At which strain along [0001] under uniaxial stress does the minimum direct gap of GaAlAs2 (R3m) reach 0.95 eV, within 0.01 eV? I answer this with TPSS calculations in VASP 6.6.1. For the structures, I used the result of a relaxation with PBEsol done before these runs. The workflow only runs at a fixed set of settings, so I can choose among 0, +1.2, +2.4 and +3.6 % and no other values.

The run at 0 % comes first and gives 0.98 eV. Because the first run, at the end of the range, gave a value that was too high, I could only move in one direction. I chose +2.4 % and obtained 0.89 eV. A straight line through the last two runs reaches the target at about +0.8 %. The nearest available setting is +1.2 %, which gives 0.95 eV. That is within the tolerance, so the search stops here.